The goal is a mean nearest-neighbour distance of 2.3883 Å, within 0.0020 Å, for CaO (rock salt), and the setting we vary is the biaxial strain in the (111) plane. All runs use N12 in VASP 6.6.1. Because runs can only be done at -1.6, -0.8, 0, +0.8 and +1.6 %, the question has to be settled at one of these settings.

The search begins at +1.6 %, where the value is 2.3963 Å.
Our current value is too high. Physics points the way here: stretching a crystal usually moves its atoms apart. Following that, we moved to 0 % and obtained 2.3780 Å.
A linear estimate based on the last two runs suggests about +0.90 %, so the next run is at +0.8 %, which comes out at 2.3871 Å.
This meets the tolerance, and the search is finished.